The mean nearest-neighbour distance of Li2PdH4 (I4/mmm) is to reach 1.8175 Å, within 0.0010 Å, by a suitable choice of biaxial strain in the (001) plane. Calculations with PBE in VASP 6.6.1 find it. The available settings are limited to -3, -1.5, 0, +1.5 and +3 %.

We begin at +3 % and obtain 1.8238 Å.

The value is too high. We know that stretching a crystal usually moves its atoms apart, so 0 % is the setting to try, and it yields 1.8103 Å.

The last two runs, joined by a straight line, meet the target at about +1.6 %. At +1.5 %, the nearest setting, the result is 1.8171 Å.

This matches 1.8175 Å within the tolerance, which ends the search.